Using PBE in VASP, I looked for the pressure that brings the lattice parameter c of ZrTiN2 (R-3m) to 15.12 Å, to within 0.02 Å. I should say that runs are possible at 0, 5, 10 and 20 GPa and at nothing in between.

I started at 0 GPa, which gave 15.29 Å.

The value so far is too high. Since pressure usually shortens the lattice parameters, the next setting belongs on the side that corrects this, so I tried 10 GPa, which gives 15.12 Å.

This result is close enough to 15.12 Å, so no further runs are needed. The search took two runs in total.